The question here is which of 10 crystals that contain barium has a bulk modulus of 27 GPa, to within 6 GPa. I calculated the bulk modulus of the candidates one after another with PBEsol, using Quantum ESPRESSO. Table 1 lists the formation energy of each candidate, taken from earlier calculations.

```
candidate                  formation energy (eV/atom)
BaHf2PbO6 (P4/mmm)                            -3.0428
Ba3Zn2Cd (P-3m1)                              -0.1791
BaNbO3 (cubic perovskite)                     -2.9672
Ba2HF3 (R3m)                                  -3.0442
Ba2SbF (P4/mmm)                               -2.0620
Ba4Se3S (Pm-3m)                               -2.0687
Ba2LaNbO6 (C2/m)                              -3.1068
Ba2AuClO2 (R-3m)                              -2.0952
Ba2ZrPbO6 (Fm-3m)                             -2.5609
Ba4SeS3 (Pm-3m)                               -2.1112
```

Among crystals that contain barium, a higher formation energy has in earlier calculations mostly gone together with a lower bulk modulus, and I relied on this to choose the next candidate. I started the search with Ba4SeS3, whose bulk modulus came out as 45 GPa. The result lies above the target, which calls for a higher formation energy. I took Ba2SbF, at -2.0620 eV/atom, and its calculation gave 36 GPa. This is too high, so I turned to a crystal with a higher formation energy: Ba3Zn2Cd, whose formation energy is -0.1791 eV/atom. It gave 25 GPa. The crystal thus meets the criterion, and the search was complete after three runs.